This search covers 12 crystals that contain barium and looks for an elastic constant C44 of 19 GPa within 4 GPa, using MACE-MPA-0 as implemented in MACE for one candidate after another.

Earlier calculations give the volume per atom for each candidate, as listed below.

| candidate | structure | volume per atom (Å³) |
|---|---|---|
| BaRuO3 | cubic perovskite | 13.42 |
| Ba2TiNbO6 | Fm-3m | 13.80 |
| BaTaO3 | cubic perovskite | 14.13 |
| KBa3Ru2O9 | P6_3/mmc | 17.77 |
| BaMgAsCl | P4/nmm | 28.89 |
| BaTiO3 | cubic perovskite | 13.10 |
| BaSrHfPbO6 | P4_2/mmc | 15.26 |
| BaInAuAs2 | P3m1 | 28.51 |
| Ba2NaBrO6 | Fm-3m | 14.28 |
| BaCd3S4 | Pm-3m | 24.52 |
| BaCa3O | Pm-3m | 30.05 |
| Ba2TiSiO6 | Fm-3m | 12.06 |

A useful guide for crystals that contain barium: in earlier results, a larger volume per atom mostly came with a lower elastic constant C44. We choose candidates with this in mind.

For BaTiO3, the first candidate, the elastic constant C44 is 121 GPa. Too high. The next candidate is BaInAuAs2, with a larger volume per atom of 28.51 Å³, and it gives 14 GPa. Too low. The next candidate is BaCd3S4, with a smaller volume per atom of 24.52 Å³, and it gives 19 GPa. This is close enough to the target of 19 GPa, and the search ends with this crystal after three runs.